**Locating the biaxial strain in the (001) plane at which Pd3Sn (Cu3Au type) reaches a set volume per atom**

Question: at which biaxial strain in the (001) plane does the volume per atom of Pd3Sn (Cu3Au type) reach 15.677 Å³, within 0.030 Å³? We answer it with calculations using vdW-DF-C09 in SIESTA 5.4.2. The available settings are -3, -2, -1 and 0 %. There are no runs at any other setting.

Starting point: 0 %, which gives 15.896 Å³. Current value: too high. The physics says that stretching a crystal usually gives it more volume, so the next setting is −2 %, and it yields 15.626 Å³. The results at −2 % and 0 % bracket the target. We try −1 %, which lies between them: 15.767 Å³. No available setting hits 15.677 Å³ within the tolerance. The two neighbours −2 % and −1 % bracket it, and of these −2 % is closer, at 15.626 Å³. Linear interpolation between them puts the target at about −1.6 %.